Task: find the share of Si replaced by Sn at which the transverse speed of sound of Mg2Si (antifluorite) reaches 2.927 km/s, within 0.090 km/s. We answer this with PBE calculations in GPAW 26.7.0. Only the settings 0, 25, 50 and 75 % can be used for the runs.

The search starts at 50 %, with a result of 3.377 km/s.

Too high. With only one run, the direction is unknown. So we try 25 % next and get 3.943 km/s.

A straight line through the last two points crosses the target near 70 %. The closest setting we can run is 75 %. It gives 2.957 km/s.

That meets the target of 2.927 km/s. No more runs are needed.